At which share of Si replaced by B does the lattice parameter b of SiSe2 (Ibam) reach 9.61 Å, within 0.03 Å? We answer this with PBE+D3(BJ) calculations in GPAW 26.7.0. The available runs cover 0, 8.33, 12.5 and 25 %, and no other settings.

Starting at 25 %, we obtain 10.03 Å.

With 8.33 %, the next run gives 9.60 Å. This is the only direction left, because the first run used the last setting at one end of the range and its value was too high.

This lies within the tolerance of the target, so no further runs are needed.